Which of these 13 crystals that contain indium reaches an elastic constant C33 of 160.0 GPa, within 6.0 GPa? Candidates are calculated singly with SevenNet-0 in SevenNet 0.13.0.

Below, volume per atom for each candidate, taken from earlier calculations.

| candidate | volume per atom (Å³) |
|---|---|
| In2SbP (P-4m2) | 31.322 |
| BaIn2AuGe (I4mm) | 27.038 |
| InBP2 (P-4m2) | 17.648 |
| YV2InO8 (I-4) | 11.877 |
| In2SbP (R3m) | 31.383 |
| In2CuAg (P3m1) | 20.607 |
| Al3InC2O2 (P3m1) | 12.829 |
| AlIn6As7 (I-4m2) | 28.665 |
| InAuPd (P6_3/mmc) | 18.166 |
| In2Ni3Pd (I4mm) | 15.698 |
| In2TeN (R-3m) | 21.384 |
| InAgAu2 (I-4m2) | 19.002 |
| Zn4AlInO7 (P6_3/mmc) | 12.032 |

Earlier results for crystals that contain indium show volume per atom and elastic constant C33 mostly moving in opposite directions: a larger volume per atom, a lower elastic constant C33. The next candidate is chosen accordingly.

Calculating InBP2 first yields an elastic constant C33 of 145.2 GPa. Since the value is too low, In2Ni3Pd follows, its volume per atom being smaller at 15.698 Å³. It yields 159.8 GPa. The search ends here: this crystal is the one sought, after two runs.